The task is to find the biaxial strain in the (001) plane at which Ga3As2N (I-4m2) has a volume per atom of 18.57 Å³. A deviation of 0.02 Å³ is allowed. Each run uses r2SCAN in VASP. The runs are limited to -0.8, 0, +0.8 and +1.6 %.

A first run at 0 % gives 18.41 Å³. Our value is too low. It is known that stretching a crystal usually gives it more volume. This points to +0.8 % as the next setting. With +0.8 %, the value is 18.57 Å³. The run at +0.8 % gives 18.57 Å³. That is close enough to 18.57 Å³. We needed two runs in total.